Problem: which of 8 crystals that contain oxygen has an elastic constant C13 of 98.4 GPa, within 3.0 GPa? We calculate the elastic constant C13 one candidate at a time, with PBEsol in the unnamed code.

Earlier calculations give the volume per atom of each candidate. The table below lists these values.

| candidate | structure | volume per atom (Å³) |
|---|---|---|
| Th2SbIO2 | P4mm | 21.42 |
| LuTaSi2O8 | I-4m2 | 10.79 |
| SrMnTeO6 | P312 | 13.36 |
| MgHfO3 | R3c | 11.33 |
| ScI3O9 | P6_3 | 15.29 |
| LaAgO2 | R-3m | 18.94 |
| La2O3 | P-3m1 | 15.96 |
| Rb2IBrO6 | R3m | 18.00 |

For crystals that contain oxygen, earlier results link the volume per atom to the elastic constant C13. A larger volume per atom mostly comes with a lower elastic constant C13. The search follows this trend.

We start with Rb2IBrO6. The calculation gives 12.4 GPa.

The result falls short of the target. The next candidate should have a smaller volume per atom. We take LuTaSi2O8, whose volume per atom is 10.79 Å³, and obtain 141.9 GPa.

A linear estimate from the last two results suggests a volume per atom of about 13.21 Å³. Among those left, SrMnTeO6 is nearest, at 13.36 Å³. Its result is 58.1 GPa.

From the last two points, a straight line predicts a volume per atom of roughly 12.12 Å³. The nearest remaining crystal is MgHfO3, with 11.33 Å³. It yields 99.0 GPa.

This lies within the tolerance. The search therefore stops at this crystal.